### Finding the biaxial strain in the (110) plane at which FeCo2Pd (P4mm) reaches a target mean nearest-neighbour distance

Question: at which biaxial strain in the (110) plane does the mean nearest-neighbour distance of FeCo2Pd (P4mm) reach 2.495 Å, within 0.001 Å? Calculations with PET-OMat-S in UPET answer it. Runs are possible only at 0, +1.2, +2.4 and +3.6 %.

We start at 0 % and get 2.501 Å.
The first run sits at an end of the available range, and its value is too high. This leaves settings on one side only. The next run uses +1.2 % and gives 2.495 Å.
This lies within the tolerance, so the search ends after two runs.